Mean nearest-neighbour distance of LaAuPb (P6_3mc) as a function of shear strain between [1-100] and [0001]

At which shear strain between [1-100] and [0001] does the mean nearest-neighbour distance of LaAuPb (P6_3mc) reach 2.9664 Å, within 0.0010 Å? PBEsol calculations in the unnamed plane-wave code are used to find out. The accessible settings are limited to 0, +0.75, +1.5 and +2.25 %.

The search begins at +0.75 %, with a result of 2.9683 Å.

The value is too high, but a single point gives no direction. At +2.25 % the result is 2.9583 Å.

With the target bracketed by the runs at +0.75 % and +2.25 %, the run at +1.5 % gives 2.9633 Å.

Neither +0.75 % nor +1.5 % gives a result within the tolerance, although the target of 2.9664 Å lies between them and no setting exists in between. The best is +0.75 %, with 2.9683 Å. A straight line through both results meets the target at roughly +1.03 %.